I looked for a shear modulus of 26.39 GPa, within 2.00 GPa, among 11 crystals that contain oxygen. Each candidate was calculated in turn, using MACE-MPA-0 in MACE 0.3.16.

The table lists the formation energy of every candidate. These values come from earlier calculations.

| candidate | formation energy (eV/atom) |
|---|---|
| CaNbSO2 (P4/mmm) | -2.26 |
| Ba2NbGaO6 (P4/mmm) | -2.71 |
| La2MgHfO6 (R3) | -3.51 |
| CaLi2Si2O6 (R-3) | -2.57 |
| Sr4NbRhO8 (C2/m) | -2.62 |
| Sc3BiO6 (R-3) | -3.05 |
| Cd2GeSn2O8 (C2/m) | -1.52 |
| Sr2CuTeO6 (Fm-3m) | -1.94 |
| MgCdSn2O6 (Cm) | -1.84 |
| KLaZr2O6 (Fm-3m) | -3.19 |
| SrHfAl2O6 (P-3m1) | -3.12 |

The choice follows a trend seen for crystals that contain oxygen: where the formation energy is higher, the shear modulus is mostly lower. I started with CaNbSO2, which gave 43.14 GPa. The value was too high, so the next candidate needed a higher formation energy. MgCdSn2O6 has -1.84 eV/atom. Its result was 27.00 GPa. That matches 26.39 GPa within the tolerance. This is the one. It took two runs.